# Finding the pressure that gives BiPO4 (Cmcm) a target band gap

For BiPO4 (Cmcm), we look for the pressure that gives a band gap of 3.639 eV within 0.010 eV, using PBEsol calculations in SIESTA. We restrict the calculations to the settings 0, 3, 6 and 12 GPa, since the setup admits no others.

The first run, at 0 GPa, gives 3.576 eV. The first run uses the outermost setting and returns a value that is too low, so every remaining candidate lies on one side of it. The next run uses 6 GPa and gives 3.697 eV.

From a linear estimate through the last two points, the target lies at about 3.1 GPa. At the nearest setting, 3 GPa, we find 3.637 eV. This is close enough to the target of 3.639 eV, and the protocol ends after three runs.